# Finding the pressure that gives Zr3NbO8 (I4/mmm) a chosen change in volume per atom

Our question is at what pressure the change in volume per atom of Zr3NbO8 (I4/mmm) reaches -2.07 %, allowing a tolerance of 0.10 %. To answer it, we run calculations with PBE in the unnamed plane-wave code. Only 1.5, 3, 4.5 and 6 GPa are available as settings for the runs, and any answer must be chosen from among them.

Our first calculation, at 4.5 GPa, yields -1.78 %. That lies above the target, and one run alone cannot tell us the direction. A second run at 3 GPa gives -1.20 %.

The direction of the last step was wrong, so we switch to the other side with a run at 6 GPa. This yields -2.34 %. The target -2.07 % lies between the results for 4.5 GPa and 6 GPa, which are neighbouring settings, yet neither result falls within the tolerance. The closer of the two is 6 GPa, with -2.34 %. A straight line between the two results would reach the target at about 5.3 GPa.